**Finding the biaxial strain in the (11-20) plane that gives KIn9Ni2 (P6/mmm) a chosen strain normal to the plane**

For KIn9Ni2 (P6/mmm), the strain normal to the plane should reach 0.88 %, give or take 0.20 %. The setting varied is the biaxial strain in the (11-20) plane, and each run uses PBEsol in VASP. Runs are available only at the following settings: -2, -1, +1 and +2 %.

At +2 %, the starting point, the result is -1.54 %.

At this point the value is too low. We know that a crystal that is stretched in a plane usually gets thinner across it. Following that, the next choice is +1 %, and the result is -0.78 %.

A straight line through the last two runs reaches the target at about -1.2 %. The nearest available setting is -1 %, which gives 0.84 %.

That is within the tolerance of the target, so the search ends after three runs in total.

Here is the full list of runs, kept in the order in which they were made.

```
strain (%)	normal strain (%)
2	-1.54
1	-0.78
-1	0.84
```